I wanted to find the shear strain between [001] and [100] at which the mean nearest-neighbour distance of Al3AsP2 (Pmm2) reaches 2.3786 Å, within 0.0005 Å, using PET-MAD-S 1.6 calculations in UPET. My runs are restricted to a fixed set of settings, namely 0, +1.2, +2.4 and +3.6 %.

I began with a run at 0 %, which gave 2.3878 Å. I started at the end of the available range and got a value that was too high. That leaves only the settings on one side, and I continued with +2.4 %, which gave 2.3818 Å. The linear estimate from the two latest runs is +3.7 %. Taking the nearest setting, +3.6 %, I obtained 2.3786 Å. The result lies within the tolerance of the target, so no further runs are needed.